To find the pressure that gives KCuH2O2 (C2) a minimum direct gap of 2.741 eV (within 0.008 eV), I ran GPAW 26.7.0 with PBE+D3(BJ) at several settings. I didn't relax the structures with the method used here. They had been relaxed with PBEsol beforehand. We can only run it at 0, 2.5, 5 and 10 GPa.

First I tried 10 GPa. The result was 2.763 eV.

My first run was at an end of the range. The value came out too high. That leaves settings on one side only, so I moved to 5 GPa. It gives 2.742 eV.

This lies within the tolerance of the target. The search took two runs.